The aim is to establish, by CHGNet 0.3.0 calculations in the chgnet package, the biaxial strain in the (0001) plane at which the volume per atom of NiO (R-3m) equals 9.396 Å³ to within 0.010 Å³. Calculations can only be run at the following settings: -3, -2, -1 and 0 %.

We began at 0 %, which gives 9.426 Å³.

With the current result too high, the search moves to -2 %, because stretching a crystal usually gives it more volume. The new value is 9.267 Å³.

The results at -2 % and 0 % straddle the target. A run at -1 %, in between, gives 9.358 Å³.

The bracketing settings -1 % and 0 % are neighbours, and neither brings the result within tolerance of the target, which is 9.396 Å³. Of the two, 0 % is closer, at 9.426 Å³. A linear fit between them meets the target at approximately -0.4 %.

The following table summarises every run, in the sequence in which each was made.

```
strain (%)  volume per atom (Å³)
0                          9.426
-2                         9.267
-1                         9.358
```